Task: pick out, from 12 crystals of three elements, one with a maximum zone-centre phonon frequency without LO shift of 1506 cm⁻¹ (within 20 cm⁻¹). The maximum zone-centre phonon frequency without LO shift comes from PET-MAD-S 1.6 runs in UPET 0.3.1, one crystal per run. The table below gives the known mean atomic mass of each candidate.

```
candidate  structure  mean atomic mass (u)
K5LiSe3        P-62m                  48.8
ZrNb3Si4        Pmm2                  60.3
Si10Ge5Pb         P1                  53.2
LiInS2          P3m1                  46.5
In2AsP            Pm                  83.9
Na2CdSi        F-43m                  46.6
GaCuS2          P3m1                  49.3
MgCd3Se4       P-43m                  84.7
Tl3SbTe3         R3m                 159.7
SiGe2Pb        P-4m2                  95.1
Sc3AlN4       I4/mmm                  27.2
Mg4H7F          Amm2                  10.3
```

Among crystals of three elements, a higher mean atomic mass mostly goes with a lower maximum zone-centre phonon frequency without LO shift. We use this to choose the next candidate.

Our first choice is LiInS2. The calculation gives 410 cm⁻¹. Too low. The next candidate should have a lower mean atomic mass. We take Mg4H7F (10.3 u), which gives 1515 cm⁻¹. That matches 1506 cm⁻¹. The search ends after two runs.